Screening sheets that contain selenium for a given ionisation energy

This section describes a search among 8 sheets that contain selenium for an ionisation energy of 5.668 eV, within a tolerance of 0.020 eV. Each candidate was calculated in turn with PBEsol+D3(BJ) as implemented in VASP 6.6.1. All structures were taken from an earlier relaxation with PBE+D3(BJ). Below, the candidates are listed together with their band gap from earlier calculations.

| candidate | form | band gap (eV) |
|---|---|---|
| InSe | 2 layers | 1.0 |
| GaSe | 3 layers | 1.1 |
| Sb2TeSeS | 3 layers | 0.5 |
| Bi3SbTe3Se3 | 2 layers | 0.4 |
| SnSeS | single layer | 0.9 |
| In2SeS | 2 layers | 1.2 |
| GeAsSe | 3 layers | 1.5 |
| As4Se3S3 | single layer | 0.8 |

The choice is guided by earlier results for sheets that contain selenium: those with a larger band gap mostly also have a higher ionisation energy. A first calculation for In2SeS gives 5.813 eV. Since the result is too high, we moved to a smaller band gap and calculated InSe (1.0 eV), obtaining 5.657 eV. The search is complete: this is the crystal being looked for.